Among 9 crystals that contain magnesium, I want the one whose formation energy comes to -2.6513 eV/atom within 0.0700 eV/atom. The formation energy is calculated with r2SCAN+rVV10 in VASP 6.6.1, candidate by candidate. Table of volume per atom for the candidates, taken from earlier calculations:

```
candidate   structure  volume per atom (Å³)
Na2Mg3Te4       P-43m                33.327
LuMgNO         P4/mmm                11.839
Mg4Te3S            Cm                30.267
BaMgSi3         I-4m2                22.189
SrMgO2         P4/mmm                13.904
Mg2ZnGe3O6         Pm                12.929
Mg3CdSeS3         R3m                23.883
MgScNO         P4/mmm                10.544
Mg2ZnSn3O6         Pm                15.439
```

In earlier results for crystals that contain magnesium, volumes per atom and formation energies mostly rise together, a larger volume per atom with a higher formation energy. That guides which candidate I try. I start with LuMgNO: -2.4862 eV/atom. Too high. I switch to a smaller volume per atom, choosing MgScNO at 10.544 Å³: -2.6064 eV/atom. This is the crystal I was looking for, and the search ends after two runs.